A screen of crystals that contain selenium by mean nearest-neighbour distance

Which of 9 crystals that contain selenium has a mean nearest-neighbour distance of 2.3280 Å, within 0.0100 Å? The mean nearest-neighbour distance was calculated for one candidate at a time with PET-OMAD-S+D3(BJ) in UPET 0.3.1. Each candidate is listed below together with its known mean atomic mass.

| candidate | structure | mean atomic mass (u) |
|---|---|---|
| Ga2Cu2SeS3 | C2 | 55 |
| Zn7Se3S4 | R3m | 59 |
| Bi2SbSe3 | P3m1 | 129 |
| Zn6Te5Se | P3m1 | 92 |
| ZnHgTeSe | P3m1 | 118 |
| Mo2TeSe2S | R3m | 85 |
| AlCuSe2 | I-42d | 62 |
| Hg2TeSe | R3m | 152 |
| Hg6Te3SeS2 | P31m | 144 |

Among crystals that contain selenium, a higher mean atomic mass has in earlier results mostly gone together with a larger mean nearest-neighbour distance, and the search makes use of this. Starting with Mo2TeSe2S, the result is 2.4979 Å. To lower the result, a candidate with a lower mean atomic mass is needed. Ga2Cu2SeS3, at 55 u, gives 2.2630 Å. The last two results define a straight line. It reaches the target at a mean atomic mass of about 63 u. Among those left, AlCuSe2 is closest, at 62 u, and gives 2.3695 Å. Linear estimate from the last two results: a mean atomic mass of about 59 u. The closest remaining candidate is Zn7Se3S4, at 59 u. It gives 2.3255 Å. This crystal meets the target within the tolerance and is the one sought.